GaSe (P6_3mc): setting the band gap by number of layers

At which number of layers does the band gap of GaSe (P6_3mc) reach 1.141 eV, within 0.050 eV? We answer this with PBE+D3(BJ) calculations in GPAW. Only the settings 1, 2, 3 and 4 layers are available for runs.

The search begins at 3 layers, with a result of 1.267 eV. Too high, but one run alone gives no direction. A second run at 2 layers gives 1.501 eV.

Wrong direction. A run at 4 layers, on the opposite side, yields 1.135 eV. This meets the target of 1.141 eV within tolerance, and the search ends after three runs in total.